Using PBEsol in GPAW 26.7.0, we look for the biaxial strain in the (001) plane that brings the volume per atom of Au2Pb (cubic Laves) to 21.31 Å³, within 0.03 Å³. The set of possible runs is fixed: -2, -1, 0, +1 and +2 %.

The first run, at 0 %, gives 21.14 Å³.

As stretching a crystal usually gives it more volume, and the result so far is too low, +2 % is tried next. It yields 21.38 Å³.

A straight line through the last two runs reaches the target at about +1.4 %. The nearest available setting is +1 %, which gives 21.31 Å³.

With 21.31 Å³ at +1 %, the target of 21.31 Å³ is met, after three runs in total.